## Setting the biaxial strain in the (001) plane to reach a chosen minimum direct gap in Si5GeN8 (Pm)

The task is to set the biaxial strain in the (001) plane so that the minimum direct gap of Si5GeN8 (Pm) is 4.960 eV, give or take 0.006 eV. We use r2SCAN calculations in GPAW 26.7.0. The runs are limited to -2, -1, 0, +1 and +2 %.

We begin with a run at 0 %. It gives 4.902 eV. This is below the target. We cannot yet tell which way to move. A second run at −1 % gives 4.956 eV. So the target of 4.960 eV is met within the tolerance. It took two runs.